## Choosing the share of Se replaced by S that gives ZnSe (zinc blende) a wanted density

We want the share of Se replaced by S at which ZnSe (zinc blende) has a density of 5.1 g/cm³, give or take 0.1 g/cm³. To find it we run PBEsol calculations with VASP. Keep in mind, though, that runs are possible at 0, 25, 50, 75 and 100 % and nowhere in between.

First we try 0 %. That gives 5.3 g/cm³.

The first run lay at the limit of the available settings, and its value is too high. Of the settings left, 25 % is taken next. The result is 5.1 g/cm³.

So we have hit the target of 5.1 g/cm³ within the tolerance, and it took two runs in total.